To find the share of K replaced by Na at which K4Br2O (I4/mmm) has a mean nearest-neighbour distance of 2.60 Å (within 0.01 Å), I ran a series of PBEsol calculations in Quantum ESPRESSO. Please keep in mind that only 0, 25, 50, 75 and 100 % can be computed. Intermediate settings are not accessible.

At 0 %, the calculation gives 2.75 Å. An extreme setting was used first, and the value it produced is too high. The remaining options are all on one side, so the next run is at 50 %, with the result 2.49 Å. A straight line through the last two runs reaches the target at about 29 %. The nearest available setting is 25 %, which gave 2.60 Å. This agrees with 2.60 Å within the tolerance, so no further runs are needed.